This search runs through 11 crystals of space group Pm, one calculation at a time, until one has a band gap of 1.02 eV, within 0.09 eV. All calculations use PBEsol+D3(BJ) in GPAW. The atomic positions and cell shapes come from an earlier relaxation with PBE, a different method from the one used for the values themselves. The following table shows the mean atomic mass of each candidate, a property available before the search begins.

```json
[
  {"candidate": "CaZnCd2O4", "mean atomic mass (u)": 49.3},
  {"candidate": "Ga4Sb2AsP", "mean atomic mass (u)": 78.5},
  {"candidate": "GaAl3As4", "mean atomic mass (u)": 56.3},
  {"candidate": "MgZn7O8", "mean atomic mass (u)": 38.1},
  {"candidate": "GaIn3P4", "mean atomic mass (u)": 67.3},
  {"candidate": "ZnAl6SnN8", "mean atomic mass (u)": 28.6},
  {"candidate": "AlGaIn2Sb2As2", "mean atomic mass (u)": 90.0},
  {"candidate": "Al7GaN8", "mean atomic mass (u)": 23.2},
  {"candidate": "In4Sb2AsP", "mean atomic mass (u)": 101.1},
  {"candidate": "B4Sb2AsP", "mean atomic mass (u)": 49.1},
  {"candidate": "Al4Sb2AsP", "mean atomic mass (u)": 57.2}
]
```

The choice of candidates is guided by what earlier results show for crystals of space group Pm: a higher mean atomic mass usually comes with a smaller band gap.

1. The calculation for In4Sb2AsP, the first candidate, gives 0.00 eV.
2. The result is below the target. Turning to a crystal with a lower mean atomic mass, we pick Ga4Sb2AsP (78.5 u) and get 0.00 eV.
3. The last result lies below the target, which calls for a lower mean atomic mass. The candidate GaAl3As4, at 56.3 u, yields 1.00 eV.

With this, the target of 1.02 eV is met within the tolerance, and the search among the crystals is over.